Among 15 crystals that contain tin, a crystal is sought whose volume per atom is 11.6 Å³, within 0.9 Å³. Each candidate is calculated in turn with PBE, using VASP.

The mean atomic mass is already known for each candidate and is listed below.

```
candidate,structure,mean atomic mass (u)
SrSnO3,P4/mbm,50.9
ZnSnO3,Cm,46.4
Ge3SnPb4,R3m,145.7
MnCu2SnTe4,I-42m,101.4
SiGe2SnO8,Pmmm,35.0
Ge2Sn2Te3Se,P4/mmm,105.6
Co2Cu3AgSn2,Amm2,81.7
Rb2SnPbCl6,P4/mmm,71.0
SrSnSe2,P4/mmm,91.1
Hf2SnC,P6_3/mmc,121.9
Cr6Sn5B2,Amm2,71.3
ZrSnO4,Pc,45.7
CdPt2Sn,P-6m2,155.3
ErMn6Sn6,P6/mmm,93.0
BaSnO2,P4mm,72.0
```

Within crystals that contain tin, earlier data show that crystals with a higher mean atomic mass mostly also have a larger volume per atom. This is used to direct the search. The calculation for Ge3SnPb4, the first candidate, gives a volume per atom of 35.1 Å³. This is too high, so a crystal with a lower mean atomic mass is taken next: ZnSnO3, whose mean atomic mass is 46.4 u. It gives 13.2 Å³. A linear estimate places the target at a mean atomic mass of about 39.1 u. Among the remaining candidates, SiGe2SnO8 is nearest with 35.0 u, and its result is 10.1 Å³. Drawing a straight line through the two latest results gives a mean atomic mass of about 40.5 u. ZrSnO4, with 45.7 u, is closest among those left and yields 12.2 Å³. The crystal therefore meets the requirement, and the search stops after four runs.